# Searching crystals that contain scandium for a wanted density

Using SevenNet with SevenNet-l3i5, candidates from 10 crystals that contain scandium are calculated one by one until the density matches 5.3 g/cm³ within 0.1 g/cm³.

Each candidate's mean atomic mass is given below. It does not need to be calculated:

| candidate | structure | mean atomic mass (u) |
|---|---|---|
| La2ScIn9 | P-3m1 | 113 |
| NaScSn2O6 | I-42m | 40 |
| Sc3GaN4 | P-43m | 33 |
| LaYScAlO6 | I-4 | 40 |
| LaScAl2O6 | R32 | 33 |
| Sc2InN3 | C2/m | 41 |
| Sc3In5N8 | Cmm2 | 51 |
| ScZr2AgO6 | I-42m | 43 |
| Ca2ScRuO6 | R-3 | 32 |
| Sc2TaNbFe2Ru2 | Pma2 | 85 |

Earlier results for crystals that contain scandium show that those with a higher mean atomic mass mostly have a higher density, and this guides the choice.

Starting with Sc2InN3, the result is 5.7 g/cm³.

With the value above the target, Sc3GaN4 is chosen for its lower mean atomic mass of 33 u. It yields 3.9 g/cm³.

Since the result is too low, we pick a crystal with a higher mean atomic mass, namely NaScSn2O6 (40 u), and get 5.4 g/cm³.

This crystal matches the target of 5.3 g/cm³ within the tolerance, so it is the one we were looking for.